Which of these 11 crystals with the rock-salt structure has a maximum zone-centre phonon frequency without LO shift of 322 cm⁻¹, within 9 cm⁻¹? I calculated the maximum zone-centre phonon frequency without LO shift with LDA in SIESTA 5.4.2, one candidate at a time.

Known mean atomic mass of the candidates:

\begin{tabular}{lr}
\hline
candidate & mean atomic mass (u) \\
\hline
BiTe & 168.3 \\
SnSb & 120.2 \\
InSe & 96.9 \\
InBi & 161.9 \\
ZnTe & 96.5 \\
HfSi & 103.3 \\
SnP & 74.8 \\
SnBi & 163.8 \\
SnAs & 96.8 \\
ScN & 29.5 \\
ZnS & 48.7 \\
\hline
\end{tabular}

The choice follows a trend seen earlier among crystals with the rock-salt structure, where a higher mean atomic mass mostly goes with a lower maximum zone-centre phonon frequency without LO shift.

The search starts at BiTe, whose maximum zone-centre phonon frequency without LO shift is 107 cm⁻¹.

To bring the value up I chose SnP, with a lower mean atomic mass (74.8 u). It gives 138 cm⁻¹.

Since the result is below the target, I picked ScN, with a lower mean atomic mass of 29.5 u. Its result is 322 cm⁻¹.

That is close enough to 322 cm⁻¹, so the search ends with this crystal.